Task: find the biaxial strain in the (0001) plane at which the minimum direct gap of ZnSiO3 (R32) reaches 3.359 eV, within 0.020 eV. We answer this with PBEsol calculations in GPAW. You can run the calculation at -1, 0, +1 and +2 %, but at no other setting.

At -1 %, the first run gives 3.697 eV.
Our first run took an end setting. The value came out too high. So we can only move in one direction. We try 0 % and get 3.601 eV.
A straight line through the last two runs reaches the target at about +2.5 %. The nearest available setting is +2 %. It gives 3.348 eV.
This is within the tolerance, so the search ends.